Finding the strain along [110] under uniaxial stress that gives Al3InN4 (Pm-3m) its wanted band gap

For Al3InN4 (Pm-3m), we search for the strain along [110] under uniaxial stress that brings the band gap to 1.73 eV, within 0.01 eV. Each run uses LDA in Quantum ESPRESSO. Only the settings -3, -2, -1 and 0 % are available for a run, and the search stays within them.

At 0 %, the first calculation yields 1.83 eV. The search starts at the end of the available range, but the value there is too high. As a result, every remaining candidate lies on one side, and −2 % comes next. It yields 1.73 eV. With this value inside the tolerance, no further run is needed.